I ran PET-OMAD-S in UPET to find the pressure at which TaInAg2O5 (P4mm) reaches a lattice parameter c of 7.97 Å. The tolerance was 0.04 Å. At the moment the only settings I can compute are 0, 5, 10 and 15 GPa.

At 0 GPa, the first result is 8.17 Å. Right now the value is too high. Since pressure usually shortens the lattice parameters, I moved to 10 GPa. The value there is 7.69 Å. From the last two runs, a linear estimate gives about 4.2 GPa. The closest available choice is 5 GPa. The result there is 7.95 Å. This hits the target: 5 GPa gives 7.95 Å.